For 10 crystals of space group P-3m1, the Fermi velocity is not yet known. The crystal that reaches 11.536 ×10⁵ m/s, within 0.200 ×10⁵ m/s, is located by calculating the candidates successively with AM05 in VASP 6.6.1. The following table gives the mean atomic mass of every candidate, which is available beforehand:

| candidate | mean atomic mass (u) |
|---|---|
| ZnGa2Ni | 66 |
| NbMnP2 | 52 |
| NbMoN2 | 54 |
| CrMoN2 | 44 |
| TaNbN2 | 75 |
| NaVS2 | 35 |
| WMoN2 | 77 |
| ZnCoTe2 | 95 |
| CuAu2 | 152 |
| TaMoN2 | 76 |

For crystals of space group P-3m1, previous results indicate that the Fermi velocity is mostly higher where the mean atomic mass is higher. The choice of the next candidate is based on this trend. The search begins with CrMoN2. Its Fermi velocity is calculated to be 4.553 ×10⁵ m/s. This is too low, so a crystal with a higher mean atomic mass is taken next: ZnCoTe2, whose mean atomic mass is 95 u. It gives 4.487 ×10⁵ m/s. For ZnCoTe2, the value departs from the target rather than approaching it, which shows that the mean atomic mass is not all that matters. The search goes on. A higher mean atomic mass is called for, as the last value was too low. For CuAu2, with a mean atomic mass of 152 u, the calculation gives 11.433 ×10⁵ m/s. Since this result is within the tolerance, the crystal in question is the one looked for.